Here we search for the strain along [001] under uniaxial stress that brings the mean nearest-neighbour distance of ZrTiN2 (C2/m) to 2.155 Å, to within 0.001 Å. Each trial is a calculation with r2SCAN in VASP 6.6.1. Only -4.5, -3, -1.5 and 0 % are available as settings for the runs, and any answer must be chosen from among them.

A first run at 0 % gives us 2.169 Å. With a value that is too high, we can use what physics tells us to pick the next setting. In this case stretching a crystal usually moves its atoms apart, which points toward −1.5 %, and that setting gives 2.167 Å. That step helped, though not enough. Going further, to −3 %, we get 2.162 Å. From a linear estimate based on the latest two runs, the target should be reached at about −5.1 %. We choose −4.5 % as the nearest setting and obtain 2.156 Å. The run at −4.5 % gives 2.156 Å, which meets the target, and the search ends here after four runs.